Search over biaxial strain in the (001) plane for MnCoTe2 (Pmma). Target mean nearest-neighbour distance: 2.5756 Å ± 0.0020 Å. Method PBEsol, program VASP. Runs are possible only at -3, -2, -1 and 0 %.

The starting run, at 0 %, yields 2.5943 Å.

As stretching a crystal usually moves its atoms apart, a value that is too high calls for a step toward -2 %. That run gives 2.5756 Å. This is within tolerance of the target, so the search ends.